## Target formation energy within a set of crystals that contain bromine

Which of 12 crystals that contain bromine has a formation energy of −1.8024 eV/atom, within 0.0300 eV/atom? We calculate the formation energy for one candidate at a time, with PET-OMAD-S in UPET.

Earlier calculations have already provided the mean nearest-neighbour distance of every candidate:

| candidate | mean nearest-neighbour distance (Å) |
|---|---|
| Cs2Au2Br3Cl3 (Fmm2) | 2.6581 |
| Cs2Ag2Br3Cl3 (Fmm2) | 2.7083 |
| Cs4IBr3 (Im-3m) | 3.7370 |
| K2SnBr6 (Fm-3m) | 2.8582 |
| Cs2BrCl (P-3m1) | 3.5099 |
| Cs3RbBr4 (Pm-3m) | 3.5585 |
| Na6CdBr8 (Fm-3m) | 2.8761 |
| Cs2CdPbBr6 (Fm-3m) | 3.0075 |
| Li4BrCl3 (Cmmm) | 2.5562 |
| CdHgAsBr (R3m) | 2.6330 |
| MgZr2BrN3 (P4/mmm) | 2.2425 |
| Cs2SnI3Br3 (Fmm2) | 2.9992 |

The choice is guided by earlier results for crystals that contain bromine: there, a larger mean nearest-neighbour distance mostly means a lower formation energy. Run 1, MgZr2BrN3: −1.4833 eV/atom. This is too high, so next is a crystal with a larger mean nearest-neighbour distance: Li4BrCl3, with 2.5562 Å. It gives −1.8121 eV/atom. With the target, −1.8024 eV/atom, met, this is the crystal sought. The search ends after two runs.